The aim is to find the biaxial strain in the (11-20) plane at which MgZnCdO3 (P-3m1) attains a strain normal to the plane of 0.9 % (tolerance 0.2 %). Calculations with SevenNet-l3i5 in SevenNet are used to answer this. The runs were restricted to -2, -1, +1 and +2 %, and no other settings can be evaluated.

The first run, at −2 %, gives 2.0 %. At this stage the result is too high. It is known that a crystal that is stretched in a plane usually gets thinner across it. The search therefore moves to −1 %, where the value is 1.0 %. The value is sufficiently close to the target of 0.9 %, and the search is complete after two runs.